Using MACE-MPA-0 in MACE, the maximum zone-centre phonon frequency without LO shift was computed candidate by candidate to find, among 12 crystals of space group P4/mmm that contain platinum, one at 300.27 cm⁻¹ within 9.00 cm⁻¹.

For all candidates, the mean atomic mass was available beforehand and is listed below.

| candidate | mean atomic mass (u) |
|---|---|
| Co3Pt2W5 | 148.62 |
| CoPtW6 | 169.63 |
| Fe3Pd4Pt | 98.54 |
| PtIrW6 | 186.29 |
| Fe3Co2Pt | 80.08 |
| Al4CoPtRh2 | 70.97 |
| Cd6PtRuC2 | 99.46 |
| Ni6PtSn | 83.24 |
| MnCo2Ni2Pt2Ru | 97.68 |
| FeCo2Pt3 | 126.49 |
| CoNi2PtMo4 | 94.40 |
| TiAlPt2 | 116.25 |

Previous results on crystals of space group P4/mmm that contain platinum showed the mean atomic mass and the maximum zone-centre phonon frequency without LO shift mostly moving in opposite directions, those with a higher mean atomic mass having a lower maximum zone-centre phonon frequency without LO shift. This guided the search.

We began with PtIrW6, which gave 116.18 cm⁻¹.

The result fell short of the target, so a candidate with a lower mean atomic mass was calculated next. For TiAlPt2, with 116.25 u, the result was 294.15 cm⁻¹.

The result met the target of 300.27 cm⁻¹ within the tolerance, and this crystal was taken as the one sought.